Substitution energy across point defects in crystals that contain lithium: search for a target value

Using the unnamed code with PBE, candidates from 9 point defects in crystals that contain lithium are calculated one by one until one has a substitution energy of −1.5 eV within 0.2 eV. Listed below is the change in volume per atom for each candidate, taken from earlier calculations.

| candidate | crystal structure | defect | change in volume (%) |
|---|---|---|---|
| LiZnFe2As2 | P4mm | In-doped, cell of 24 atoms | 2.7 |
| LiF | rock salt | O-doped, cell of 54 atoms | 0.5 |
| NaLiAg2O2 | C2/c | Co-doped, cell of 24 atoms | 1.3 |
| Li4SiO4 | P-1 | N-doped, cell of 36 atoms | 1.1 |
| Li2AuP | P6_3/mmc | Zn-doped, cell of 32 atoms | 0.3 |
| LiCrO2 | C2/m | N-doped, cell of 32 atoms | −0.1 |
| Li2Mg | Cmcm | Sn-doped, cell of 36 atoms | −1.3 |
| Li2MgBi | P4/mmm | Sb-doped, cell of 32 atoms | −0.9 |
| Li5Al4 | C2/m | Zn-doped, cell of 72 atoms | −0.3 |

The choice is guided by earlier results for point defects in crystals that contain lithium: where the change in volume per atom is larger, the substitution energy is mostly higher too.

1. Starting with N-doped Li4SiO4 gives 5.6 eV.
2. That is too high, so a crystal with a smaller change in volume per atom is next: Sn-doped Li2Mg, whose change in volume per atom is −1.3 %. It gives −1.4 eV.

This is the crystal that was looked for. It meets −1.5 eV, and the search needed two runs.